### Adjusting strain along a shortest lattice vector under uniaxial stress to obtain a given minimum direct gap for GaInSe2 (single layer)

This section determines the strain along a shortest lattice vector under uniaxial stress at which GaInSe2 (single layer) attains a minimum direct gap of 1.659 eV, within 0.020 eV, using PBEsol calculations carried out in VASP. Calculations are available at 0, +0.8, +1.6 and +3.2 % and at no other settings.

Starting at +1.6 % gives a value of 1.710 eV. With only one value, and that one above the target, the direction of the next step is not yet known. A run at +0.8 % is therefore added, giving 1.767 eV.

The value moved away from the target. A run at +3.2 %, on the other side, yields 1.597 eV. For the target of 1.659 eV, the search ends without a match. The adjacent settings +1.6 % and +3.2 % fall on either side of it, neither within the tolerance. Closest is +1.6 %, at 1.710 eV, and a straight line between the two results meets the target near +2.32 %.